The aim here is to find the biaxial strain in the (001) plane at which ScNbSi2 (Pmc2_1) has a volume per atom of 16.394 Å³, within 0.010 Å³. The volume per atom was calculated with PBE in GPAW. Only the settings -1.5, -1, -0.5 and 0 % are accessible in these calculations.

Starting at −0.5 %, we obtain 16.305 Å³. At this point the value is too low. It is known that stretching a crystal usually gives it more volume. Following this, we chose 0 %, which gives 16.397 Å³. With this, the target of 16.394 Å³ is met within the tolerance, and the search is finished after two runs. By interpolation between the runs, the exact value of 16.394 Å³ corresponds to about −0.016 %.